### Which of the crystals with the Heusler structure that contain tin has the maximum zone-centre phonon frequency without LO shift we want

Out of 12 crystals with the Heusler structure that contain tin, we want the one with a maximum zone-centre phonon frequency without LO shift of 148 cm⁻¹, give or take 3 cm⁻¹. Each candidate gets its own PBEsol run in VASP. First, the mean nearest-neighbour distance of each candidate. These come from earlier calculations.

| candidate | mean nearest-neighbour distance (Å) |
|---|---|
| HfNi2Sn | 2.6817 |
| Ag2AuSn | 2.8824 |
| TaCo2Sn | 2.6317 |
| YPd2Sn | 2.8983 |
| NiAu2Sn | 2.7772 |
| YCu2Sn | 2.8306 |
| MnAu2Sn | 2.8560 |
| ZnAg2Sn | 2.8726 |
| ZrFe2Sn | 2.6664 |
| Cu2PdSn | 2.6592 |
| YAg2Sn | 2.9912 |
| YAu2Sn | 2.9990 |

Earlier results for crystals with the Heusler structure that contain tin show a pattern. Those with a larger mean nearest-neighbour distance mostly have a lower maximum zone-centre phonon frequency without LO shift. We use that to pick the next candidate.

We start with Cu2PdSn. Its maximum zone-centre phonon frequency without LO shift comes out at 190 cm⁻¹. The value is too high, so we move to a larger mean nearest-neighbour distance. We take YCu2Sn (2.8306 Å) and get 188 cm⁻¹. That's above the target. We go for a larger mean nearest-neighbour distance: YAu2Sn, with 2.9990 Å. Result: 146 cm⁻¹. That is close enough to 148 cm⁻¹. We are done after three runs.